We sought the isotropic strain at which the pressure of ZnS (zinc blende) reaches -4.8 GPa, within 0.6 GPa, using PBE calculations in the unnamed plane-wave code. Runs can be carried out only at -3, -2, -1, -0.5, +0.5, +1.5, +2 and +3 %, with no intermediate settings.

The search starts at -0.5 % with a result of 1.1 GPa. With the current value too high, the choice of the next setting follows from the fact that compressing the lattice raises the pressure. Accordingly, +1.5 % is calculated next and yields -2.8 GPa. From a straight line through the last two points, the target should lie at roughly +2.53 %. The run at +3 %, the nearest setting available, yields -5.1 GPa. This value is within the tolerance, so the search ends after three runs.

All runs described above are summarised below, listed in the sequence in which they were performed.

| strain (%) | pressure (GPa) |
|---|---|
| -0.5 | 1.1 |
| 1.5 | -2.8 |
| 3 | -5.1 |